### Screening crystals of space group R3m by mean nearest-neighbour distance

This search covers 9 crystals of space group R3m. The goal is a mean nearest-neighbour distance of 2.9282 Å, within 0.0300 Å. Each candidate is calculated in turn with PBE in CP2K 2026.2. The mean atomic masses of all candidates are known in advance. They are shown below.

| candidate | mean atomic mass (u) |
|---|---|
| Al2Ga2Sb3P | 73.7 |
| In5B2As3P4 | 67.5 |
| MgHfTiPbO6 | 55.4 |
| AgNO3 | 34.0 |
| VSiC2 | 25.8 |
| NaAsSeS | 52.2 |
| GaIn4As2P3 | 77.2 |
| Hg2BiBr | 172.5 |
| LiCuBrF | 42.3 |

Among crystals of space group R3m, a higher mean atomic mass usually goes with a larger mean nearest-neighbour distance. The search uses this to pick the next candidate.

For LiCuBrF, the first candidate, the mean nearest-neighbour distance is 2.1811 Å. The value falls short of the target. The search moves to a higher mean atomic mass. GaIn4As2P3 has 77.2 u and gives 2.5681 Å. This is too low. So a crystal with a higher mean atomic mass is next: Hg2BiBr, with 172.5 u. It gives 2.9325 Å. This crystal reaches 2.9282 Å within the tolerance. The search stops here.